# Locating, among crystals that contain sodium, a crystal of given volume per atom

The question here is which of 8 crystals that contain sodium has a volume per atom of 13.2 Å³, to within 0.7 Å³. I calculated the volume per atom of the candidates one after another with PBEsol, using VASP. The candidates and their known mean atomic masses are shown in the table below.

```
candidate   structure  mean atomic mass (u)
RbNa3Br4        Pm-3m                    59
NaCo2AgO4        C2/m                    39
Cs2NaCoF6       Fm-3m                    46
NaCuICl        P4/mmm                    62
NaTlSb2Te4       C2/m                   123
NaO             P-62m                    19
NaLiFe2Bi2       P4mm                    93
Na4VInO6           Cm                    29
```

For crystals that contain sodium, previous results indicate that the volume per atom is mostly larger when the mean atomic mass is higher. This guided my selection. I started the search with RbNa3Br4, whose volume per atom came out as 30.7 Å³. The value exceeds the target. I therefore chose a candidate with a lower mean atomic mass, namely NaO (19 u), and obtained 12.3 Å³. A straight line through the last two results puts the target at a mean atomic mass of about 21 u. Of the remaining candidates, Na4VInO6 comes closest, at 29 u, and it gave 14.9 Å³. After three runs, the search ends without a match. The results so far, together with the rule that guided the search, place the wanted crystal at a mean atomic mass between 19 u and 29 u, yet none of the untried candidates falls in that interval. The closest value I obtained was 12.3 Å³, for NaO.